Which of 10 crystals of three elements has a formation energy of -0.41 eV/atom, within 0.07 eV/atom? The formation energy is calculated for one candidate at a time with PBE in the unnamed plane-wave code.

Earlier calculations give the mean nearest-neighbour distance for each candidate. They are listed below.

```
candidate	structure	mean nearest-neighbour distance (Å)
Mg4Zn3O7	R-3m	2.138
Rb2MoCl6	Fm-3m	2.672
AlInP2	R3m	2.428
CdSiO3	Cm	1.812
SrCd2Sb2	P-3m1	3.015
Al3BN4	Cmc2_1	1.740
Nb2MnFe	P4/mmm	2.652
Ga3As2P	Imm2	2.421
Cu3Ag3Sn2	P4mm	2.776
Au3Pd3Sn2	R-3m	2.778
```

For crystals of three elements, earlier results link mean nearest-neighbour distance and formation energy. A larger mean nearest-neighbour distance usually comes with a higher formation energy. The next candidate is chosen on this basis.

The first candidate is Au3Pd3Sn2. Its formation energy comes out at -0.25 eV/atom. The value is too high. So the next pick is Nb2MnFe, whose mean nearest-neighbour distance is smaller, at 2.652 Å. It gives -0.10 eV/atom. This is a step away from the target, contrary to the rule of thumb. The mean nearest-neighbour distance of Nb2MnFe did not predict it well. The search continues. Since the result is too high, a smaller mean nearest-neighbour distance is required. The candidate AlInP2 (2.428 Å) gives -0.41 eV/atom. This crystal meets the target of -0.41 eV/atom. The search stops here.